Which of 11 crystals of three elements has a formation energy of -2.73 eV/atom, within 0.10 eV/atom? We calculate the formation energy one candidate at a time with mBEEF in VASP 6.6.1. Earlier calculations give the mean nearest-neighbour distance of each candidate:

```
candidate         structure  mean nearest-neighbour distance (Å)
IrWO4                  Cmmm                                 1.96
MgPb2S3               P-3m1                                 2.82
SiSnAs2               I-42d                                 2.49
HfTi5Sn4               P4/m                                 2.76
MgV2O6                 C2/m                                 1.74
BaSr5O6               P-62m                                 2.56
ScAgO2                 R-3m                                 2.09
GdGaO3     cubic perovskite                                 2.07
Nb6AlSn                Pm-3                                 2.61
NaLi2Sb             Heusler                                 2.90
HfTi5Ge4               P4/m                                 2.60
```

Among crystals of three elements, a larger mean nearest-neighbour distance has mostly gone with a higher formation energy in earlier results, and the search uses this as a guide. We begin with Nb6AlSn, which gives -0.23 eV/atom. The result exceeds the target. We move to a smaller mean nearest-neighbour distance and take MgV2O6 (1.74 Å), which yields -2.68 eV/atom. With this, the crystal that was looked for is found.